The question: which of 13 crystals of space group P4/mmm has a volume per atom of 17.91 Å³, within 0.30 Å³? We calculate the volume per atom with PBEsol+U in VASP, one candidate at a time.

We start from the known mean atomic mass of each candidate:

<table>
<tr><th>candidate</th><th>mean atomic mass (u)</th></tr>
<tr><td>Sr2TiSnO6</td><td>44</td></tr>
<tr><td>Ba3CdP2O</td><td>86</td></tr>
<tr><td>MoTeO6</td><td>40</td></tr>
<tr><td>Sr2ZrTiO6</td><td>41</td></tr>
<tr><td>Ba2TiSnO6</td><td>54</td></tr>
<tr><td>BaSrTi2O6</td><td>42</td></tr>
<tr><td>LuTiAl2O6</td><td>37</td></tr>
<tr><td>AlIrBi2O6</td><td>73</td></tr>
<tr><td>MoSeO2</td><td>52</td></tr>
<tr><td>LuYAl2O6</td><td>41</td></tr>
<tr><td>SrZr3O6</td><td>46</td></tr>
<tr><td>WSeO2</td><td>74</td></tr>
<tr><td>Ca2TiSnO6</td><td>34</td></tr>
</table>

Earlier results give a guide for crystals of space group P4/mmm: when the mean atomic mass is higher, the volume per atom is mostly larger as well. Starting with Sr2ZrTiO6, we get 13.06 Å³. Too low, so we move to a higher mean atomic mass and try Ba2TiSnO6 (54 u), which gives 13.56 Å³. The value is too low. Going to a higher mean atomic mass, the next candidate is AlIrBi2O6 at 73 u, giving 11.54 Å³. This goes against the rule of thumb: AlIrBi2O6 takes us further from the target. The mean atomic mass is only part of the story, so we keep looking. Since the result is below the target, we pick Ba3CdP2O, with a higher mean atomic mass of 86 u. Result: 31.28 Å³. Going by a straight line through the last two points, a mean atomic mass of about 77 u should hit the target. The nearest candidate left is WSeO2 (74 u), giving 17.88 Å³. This crystal meets the target, and we stop after five runs.